Sought: the biaxial strain in its plane at which LaYGeI2 (single layer) has a band gap of 0.31 eV, within 0.01 eV. Calculated with PBE in PySCF 2.15.1. The available settings are limited to -0.75, 0, +0.75 and +1.5 %.

First run at +1.5 %: 0.36 eV.

The result of the first run, made at an end of the range, is too high. Only settings on one side are left, and +0.75 % comes next, giving 0.31 eV.

That is close enough to the target, so the search stops here.